Question: which of 11 crystals that contain ruthenium has a density of states near the Fermi level of 1.12 states/eV per atom, within 0.04 states/eV per atom? The density of states near the Fermi level is calculated with WC in GPAW, one candidate at a time. The crystal structures were relaxed beforehand with a different method, PBE.

The mean atomic mass of each candidate is already known:

| candidate | structure | mean atomic mass (u) |
|---|---|---|
| Ru2Ge3 | P-3m1 | 84.01 |
| BaRu2PbO6 | Imm2 | 64.27 |
| TiTaRu4 | F-43m | 105.52 |
| NiPtRu2Si4 | Pm | 71.03 |
| KLaRu2Se6 | P4/mmm | 85.40 |
| LaRu3Si2 | P6/mmm | 83.05 |
| Al2Ni2PtRu | P4mm | 77.92 |
| Cd3CoAgRu3 | P4mm | 100.91 |
| SrRu2PbO6 | Imm2 | 59.30 |
| AgRu | WC type | 104.47 |
| Ni2Ru3 | Immm | 84.12 |

Earlier data on crystals that contain ruthenium help here. Those with a higher mean atomic mass tend to have a higher density of states near the Fermi level. So the mean atomic mass points to the next candidate. For AgRu, the first candidate, the calculation gives 1.42 states/eV per atom. Too high. Next comes a crystal with a lower mean atomic mass, KLaRu2Se6 (85.40 u). Result: 1.12 states/eV per atom. This meets the target: KLaRu2Se6, with 1.12 states/eV per atom. It took two runs.